A search over crystals of space group R-3 for a target band gap

Take 12 crystals of space group R-3. We look for a band gap of 3.0 eV, with a tolerance of 0.2 eV. We calculate one crystal after another with r2SCAN in VASP.

The table below lists the mean nearest-neighbour distance for each candidate. These values come from earlier calculations.

| candidate | mean nearest-neighbour distance (Å) |
|---|---|
| In2O3 | 2.1243 |
| Ti3Ni4 | 2.4318 |
| LiPF6 | 1.6659 |
| LaScB2O6 | 1.5606 |
| LiVO3 | 1.7926 |
| YScB2O6 | 1.5448 |
| LaMnO3 | 2.0242 |
| LaPb2BiO6 | 2.2311 |
| TiZnCl6 | 2.3655 |
| La3Pt2 | 3.0025 |
| GaInO3 | 1.9886 |
| BaSbO3 | 2.2018 |

Among crystals of space group R-3, earlier results link the two properties. A larger mean nearest-neighbour distance mostly comes with a smaller band gap. That guides the next choice.

The search begins with La3Pt2. Its band gap is 0.0 eV. The result is too low, so the next mean nearest-neighbour distance should be smaller. Ti3Ni4 has 2.4318 Å. It gives 0.0 eV. We fell short. So we pick GaInO3, which has a smaller mean nearest-neighbour distance of 1.9886 Å. The result is 2.4 eV. Use the last two results for a linear estimate. It gives a mean nearest-neighbour distance near 1.8778 Å. The best match left is LiVO3, at 1.7926 Å, which gives 2.9 eV. The target of 3.0 eV is met by LiVO3, with 2.9 eV.